For AlInSbAs (P3m1), we vary the thickness of a film with (11-20) faces and calculate the ionisation energy with LDA in GPAW until it meets 5.053 eV, within 0.009 eV. A relaxation with PBEsol precedes these calculations and supplies the crystal structures. We can run calculations only at 6.5, 8.6, 10.8 and 13 Å.

Starting at 13 Å, the calculation gives 4.974 eV. Because the first run already sits at an extreme setting and its value is too low, the search can only move in one direction. The next run takes 8.6 Å and yields 5.134 eV. Since the runs at 8.6 Å and 13 Å bracket the target, we try 10.8 Å in between and obtain 5.050 eV. The result matches the target of 5.053 eV within the tolerance, and the search stops after three runs.